**Picking one of the crystals that contain indium by its band gap**

Among 10 crystals that contain indium, we want one whose band gap is 1.17 eV, within 0.06 eV. The band gap comes from PW91 calculations in VASP 6.6.1, one crystal at a time. Structure relaxation was a separate step. It used another method, PBEsol.

For every candidate, the mean atomic mass is known in advance. Here it is.

<table>
<tr><th>candidate</th><th>mean atomic mass (u)</th></tr>
<tr><td>InAlN2 (I-42d)</td><td>42</td></tr>
<tr><td>Cs2LiInCl6 (P4/mmm)</td><td>60</td></tr>
<tr><td>In8Ag6BiSb (Cm)</td><td>119</td></tr>
<tr><td>Sc4AlInN6 (Pm)</td><td>34</td></tr>
<tr><td>AlIn5Ni3 (P3m1)</td><td>86</td></tr>
<tr><td>Al3Ga2InAs4P2 (P1)</td><td>58</td></tr>
<tr><td>ScInN2 (P3m1)</td><td>47</td></tr>
<tr><td>Ba2In2O5 (Ima2)</td><td>65</td></tr>
<tr><td>AlIn5Pd3 (P3m1)</td><td>102</td></tr>
<tr><td>Ti12In2TlSn (P-6m2)</td><td>70</td></tr>
</table>

Which candidate comes next? For crystals that contain indium, earlier results help. A higher mean atomic mass there mostly means a smaller band gap.

For AlIn5Pd3, the first candidate, the band gap is 0.00 eV.

The result is too low. Next comes a crystal with a lower mean atomic mass. We take Al3Ga2InAs4P2 (58 u) and get 1.19 eV.

This matches the target of 1.17 eV. The search ends here.